Picking from crystals that contain germanium a crystal with the right maximum zone-centre phonon frequency without LO shift

The question was which of 10 crystals that contain germanium has a maximum zone-centre phonon frequency without LO shift of 268 cm⁻¹, to within 20 cm⁻¹. I calculated the maximum zone-centre phonon frequency without LO shift for one candidate at a time with MACE-MPA-0 in MACE 0.3.16. For guidance, the table below gives the known mean atomic mass of each candidate.

\begin{tabular}{lrr}
\hline
candidate & structure & mean atomic mass (u) \\
\hline
Pt4SiGe3 & I4mm & 128.29 \\
Ti2CoAuGe2 & Pmn2\_1 & 82.82 \\
WGeO5 & Amm2 & 48.07 \\
Ba2MoGeO6 & P4/mmm & 53.92 \\
Ni3PdSiGe & P2\_1/m & 63.87 \\
Si3GeSn2 & F222 & 65.72 \\
HfCu2GeO4 & P-3m1 & 55.28 \\
TaSi4Ge4C & Imm2 & 59.58 \\
SiGe5N8 & I-4 & 35.95 \\
Ge7Sn & P-43m & 78.39 \\
\hline
\end{tabular}

Earlier results for crystals that contain germanium show that those with a higher mean atomic mass mostly have a lower maximum zone-centre phonon frequency without LO shift, and I used that to guide the choice.

The search began with HfCu2GeO4, giving 604 cm⁻¹.

Since the result is above the target, I picked Ti2CoAuGe2, whose mean atomic mass is higher, at 82.82 u. It came out at 268 cm⁻¹.

This crystal fits the target, so no further candidates needed checking.